Aim: find the strain along [110] under uniaxial stress at which Ta2ZnO6 (P4_2/mnm) has a band gap of 2.75 eV (tolerance 0.01 eV). Method: PBE, run in CP2K 2026.2. Only -2.4, -1.6, -0.8 and 0 % can be run, and nothing else is available.

At 0 % the result is 2.82 eV. An end setting was used first and its value is too high. Only one side is left to search, and -1.6 % comes next, with 2.75 eV. This is close enough to 2.75 eV, so the search ends here, after two runs.